The question is which of 12 crystals that contain indium reaches a band gap of 2.307 eV within 0.060 eV. Each candidate gets its own r2SCANh calculation in VASP 6.6.1. I used structures relaxed with PBEsol as input for these calculations. The mean atomic mass is already known for every candidate and is listed below.

| candidate | structure | mean atomic mass (u) |
|---|---|---|
| GaIn4Sb3As2 | Imm2 | 104 |
| Al3InSb3As | R3m | 79 |
| GaInAs2 | P-4m2 | 84 |
| Sc2GaInSe6 | R3 | 75 |
| ScAlIn2N4 | Pm | 45 |
| InCuO2 | P6_3/mmc | 53 |
| ScAlGaInO6 | Cm | 35 |
| Al2InN3 | P3m1 | 35 |
| GaInN2 | P3m1 | 53 |
| Ga3In3Sb2P4 | Cm | 77 |
| GaInAsP | P3m1 | 73 |
| AlIn2Sb2As | Imm2 | 96 |

In earlier results for crystals that contain indium, the mean atomic mass and the band gap mostly move in opposite directions, with a higher mean atomic mass usually meaning a smaller band gap. This guides my choice. The first run, on ScAlGaInO6, gives 4.039 eV. That is too high, so I take a crystal with a higher mean atomic mass: Sc2GaInSe6, with 75 u. It gives 1.203 eV. That is too low, so I take a crystal with a lower mean atomic mass: InCuO2, with 53 u. It gives 1.447 eV. To bring the value up I go to a lower mean atomic mass: ScAlIn2N4 at 45 u gives 2.273 eV. This crystal meets the target within the tolerance, and I stopped after four runs.